### Screening films that contain gallium for a target minimum direct gap

Among 12 films that contain gallium, one with a minimum direct gap of 2.289 eV ± 0.070 eV is sought. Each candidate is calculated in turn, using LDA in GPAW. Previously calculated mean nearest-neighbour distances of the candidates are as follows.

```
candidate        crystal structure                    film  mean nearest-neighbour distance (Å)
Ga2O3(0001)                   R-3c                   4.5 Å                                 1.85
GaP(110)               zinc blende                   9.6 Å                                 2.34
AlGa4As5(010)                   Cm                   4.0 Å                                 2.38
Ga2InAs3(100)                 Imm2                   8.1 Å                                 2.45
GaAlP2(100)                 Pmn2_1                   3.8 Å                                 2.28
Ga2SbAs(110)                     –  8 Å, Sb at the surface                                 2.46
Ga3Sb2As(100)                I-4m2                   8.4 Å                                 2.52
AlGaSbAs(11-20)               P3m1                   6.2 Å                                 2.47
Ga2GeTe(11-20)                 R3m                   4.2 Å                                 2.47
Ga2AsP(11-20)                  R3m                   7.8 Å                                 2.36
Al2GaP3(010)                  Imm2                  11.7 Å                                 2.33
GaAs(110)                     Pa-3                   9.7 Å                                 2.42
```

The choice relies on earlier results for films that contain gallium: where the mean nearest-neighbour distance is larger, the minimum direct gap is mostly smaller.

The first candidate is GaP(110), with a minimum direct gap of 1.571 eV.

Below target. Al2GaP3(010), whose mean nearest-neighbour distance is smaller at 2.33 Å, gives 1.690 eV.

The value is too low. GaAlP2(100), with a smaller mean nearest-neighbour distance of 2.28 Å, comes next and gives 2.118 eV.

That is too low. Next comes a crystal with a smaller mean nearest-neighbour distance: Ga2O3(0001), at 1.85 Å. It gives 2.307 eV.

This crystal matches the target of 2.289 eV. The search ends after four runs.